Screening crystals of space group C2 for a target band gap

We have 10 crystals of space group C2 and want the one whose band gap is 2.74 eV, give or take 0.20 eV. Each candidate is calculated separately with PBE+D3(BJ) in VASP 6.6.1. The crystal structures were relaxed beforehand with PBEsol, not with the method used for these values. The table below gives the known mean atomic mass of each candidate.

```
candidate    mean atomic mass (u)
Si3Ge3N8                       30
SiO2                           20
SiGeO4                         27
AlIn3Hg2Te8                   128
Si3GeO8                        24
CdHg2Te3                      149
GeSnSe2S2                      69
Sn9Pb                         128
Al4N3F3                        21
Al3InHg2Te8                   116
```

What helps in picking candidates is that, for crystals of space group C2, earlier results mostly pair a higher mean atomic mass with a smaller band gap. Starting with CdHg2Te3, the result is 0.47 eV. Too low. A lower mean atomic mass should help, so GeSnSe2S2 is next, with a mean atomic mass of 69 u, and it gives 1.62 eV. We are below the target, so I chose SiGeO4, which has a lower mean atomic mass (27 u). The calculation gives 4.29 eV. Too high. A higher mean atomic mass should help, so Si3Ge3N8 is next, with a mean atomic mass of 30 u, and it gives 2.85 eV. So this crystal is the one, found after four runs.